Screening of crystals of space group P4/mmm for a target mean nearest-neighbour distance

It was to be determined which of 12 crystals of space group P4/mmm has a mean nearest-neighbour distance of 2.3364 Å within 0.0200 Å. Candidates were calculated one after the other using VASP at the rMS-RPBEl level. The table below gives the previously known mean atomic mass of each candidate.

| candidate | mean atomic mass (u) |
|---|---|
| TaFePb2O6 | 75 |
| Al4Ni3Ru | 48 |
| Ca6SiSnO2 | 42 |
| CdPbSe2 | 119 |
| Al4Ni3Ag | 49 |
| TiAlPt2 | 116 |
| TiAlAg2 | 73 |
| CaPbF4 | 54 |
| FeSi2 | 37 |
| FeRuSi4 | 45 |
| TaRh | 142 |
| In4NiCu | 97 |

In earlier results for crystals of space group P4/mmm, candidates with a higher mean atomic mass mostly showed a larger mean nearest-neighbour distance as well. The search is directed accordingly.

1. The calculations began with CaPbF4, whose mean nearest-neighbour distance came out as 2.4779 Å.
2. Since the last result was too high, a candidate with a lower mean atomic mass was taken. For FeSi2 (37 u), 2.3421 Å was obtained.

This crystal is therefore the one that was sought, and the search is ended.